The target is a minimum direct gap of 6.224 eV for AlPO4 (P2_1), with a tolerance of 0.010 eV, and the setting to be varied is the biaxial strain in the (010) plane. The calculations are done with r2SCAN+D3(BJ) in VASP 6.6.1. Structural relaxation had been carried out with PBE before the properties were calculated. Only the settings -3, -1.5, 0, +1.5 and +3 % are available for the runs.

At 0 %, the first run gives a value of 6.117 eV. The result so far is too low, but with only one point the direction of change is not yet known. A second run at −1.5 % gives 6.173 eV. By a linear estimate from the two most recent runs, the target lies at about −2.9 %. The calculation at the nearest available setting, −3 %, gives 6.229 eV. This result lies close enough to the target, so no further runs are needed.